# Band gap as a selection criterion for crystals of three elements

This entry seeks a crystal with a band gap of 3.8 eV, within 0.2 eV, among 13 crystals of three elements. Each candidate is calculated in turn with GLLB-SC, using GPAW. All structures used here had first been relaxed with PBEsol. The candidates and their known mean atomic masses are listed here.

| candidate | structure | mean atomic mass (u) |
|---|---|---|
| Si2GeN4 | Pm | 26.40 |
| K2AuSb | Cmcm | 99.23 |
| CdPbS2 | Pmmn | 95.93 |
| WSi3O8 | C2 | 33.01 |
| Si3Ge3N8 | R-3m | 29.59 |
| Si3Ge3N8 | Pm | 29.59 |
| Ge3Sn3N8 | R-3m | 49.01 |
| HfTiO4 | Pmc2_1 | 48.39 |
| BaTiO3 | P4mm | 46.64 |
| YCuO2 | R-3m | 46.11 |
| TaAlO4 | I4_1/amd | 45.32 |
| Al2InAs3 | I-4m2 | 65.59 |
| SiGeO4 | C2 | 27.45 |

Among crystals of three elements, a higher mean atomic mass has mostly gone with a smaller band gap in earlier results, and the choice is guided by this.

1. The search begins with Al2InAs3, which gives 2.0 eV.
2. With the result below the target, YCuO2 follows, having a mean atomic mass of 46.11 u, which is lower. Its result is 4.9 eV.
3. The straight line through the two most recent results meets the target at a mean atomic mass of about 53.50 u. Nearest of the rest is Ge3Sn3N8, at 49.01 u, with a result of 1.9 eV.
4. The result falls short of the target. The next candidate is therefore BaTiO3, whose mean atomic mass is lower at 46.64 u, and it yields 3.8 eV.

With 3.8 eV, BaTiO3 satisfies the target of 3.8 eV, after four runs.